Calculations with PET-OMat-S in UPET 0.3.1 are used to find the strain along [001] under uniaxial stress at which the volume per atom of GaIn3Sb2AsP (Pmm2) comes to 30.24 Å³, within 0.02 Å³. Runs are possible at -3, -2, -1 and 0 %, and not at any setting in between.

A first run is made at 0 %. It gives 30.56 Å³.
Here the value is too high, and stretching a crystal usually gives it more volume. This points to −2 % as the next setting, which yields 30.35 Å³.
The last two results, joined by a straight line, reach the target at about −3.0 %. A run at −3 %, the nearest setting, gives 30.25 Å³.
This is close enough to the target to fall within the tolerance, and the search finishes with three runs.